On the choice of share of Ba replaced by Sr for a given lattice parameter b of Ba2In2O5 (Ima2)

At what share of Ba replaced by Sr does Ba2In2O5 (Ima2) attain a lattice parameter b of 6.147 Å, to within 0.005 Å? Calculations with PBE in VASP 6.6.1 are used to answer this. Calculations are available only at the following settings: 0, 25, 50, 75 and 100 %.

The search begins at 25 %, where the result is 6.216 Å.
The value is too high. Since one run alone does not indicate the direction, a further calculation is performed at 75 %. It yields 6.169 Å.
A linear estimate from the two latest runs gives approximately 98 %. The nearest available setting is 100 %, where the result is 6.146 Å.
With this result inside the tolerance, the search is complete after three runs.